This section finds the strain along [110] under uniaxial stress that gives AlP (zinc blende) a minimum direct gap of 3.97 eV, within 0.02 eV. All runs used HSEsol as implemented in VASP. Before these calculations, the structures were relaxed with PBEsol. Only -4.5, -3, -1.5 and 0 % are available as settings for the runs.

The first run, at 0 %, gives 4.12 eV. The result of the first run was too high. That run used a setting at the end of the range, so only one side was left to search. With −1.5 %, the value was 4.07 eV.

The linear estimate is −4.5 %. The nearest setting we can use is −4.5 %. It gives 3.82 eV. A straight line through the last two runs points to about −2.7 %. The run at −3 %, the nearest setting, gives 3.97 eV. The target was 3.97 eV, and this result is within the tolerance. The search ended after four runs.